MoS2 (P6_3/mmc): biaxial strain in the (0001) plane required for a given band gap

This search determined the biaxial strain in the (0001) plane at which the band gap of MoS2 (P6_3/mmc) equalled 1.320 eV within 0.008 eV, using HSE06 in VASP 6.6.1. Structural relaxation had been carried out earlier with a different method, PBE+D3(BJ). The runs were restricted to the following settings: -1, 0, +1 and +2 %.

The run at 0 % came first and gave 1.337 eV.

The value lay above the target. Since a single run gave no direction, a second was made at +1 %, giving 1.317 eV. This was within the tolerance, and the search ended.